We determine the biaxial strain in the (001) plane at which the volume per atom of BaSn2PbO6 (Amm2) reaches 13.95 Å³ within 0.02 Å³, using PBEsol calculations in the unnamed code. Within this study, simulations are restricted to -1, -0.5, 0, +0.5 and +1 %.

Starting from 0 %, the result is 13.87 Å³.

Because stretching a crystal usually gives it more volume, a result that is too low points to +0.5 % as the next setting. This run gives 13.96 Å³.

Since this matches the target of 13.95 Å³ within the tolerance, no further runs are needed.